# Finding the biaxial strain in its plane that gives ScGe2SbSe5 (single layer) a chosen mean nearest-neighbour distance

Which biaxial strain in its plane yields a mean nearest-neighbour distance of 2.727 Å (within 0.003 Å) for ScGe2SbSe5 (single layer)? We answer with PBEsol calculations in CP2K. Runs are possible at -3, -1.5, 0, +1.5 and +3 %, and at no other setting.

The first run, at 0 %, gives 2.754 Å.
We know that stretching a crystal usually moves its atoms apart. With the current value too high, this points to −1.5 %, which yields 2.739 Å.
The linear estimate from the last two runs points to about −2.7 %. We run at −3 %, the closest available setting, and obtain 2.725 Å.
We accept this result, since it falls within the tolerance around the target 2.727 Å. The search ends after three runs.

Below, the runs appear in the order in which we perform them.

```
strain (%)  mean nearest-neighbour distance (Å)
0                                         2.754
−1.5                                      2.739
−3                                        2.725
```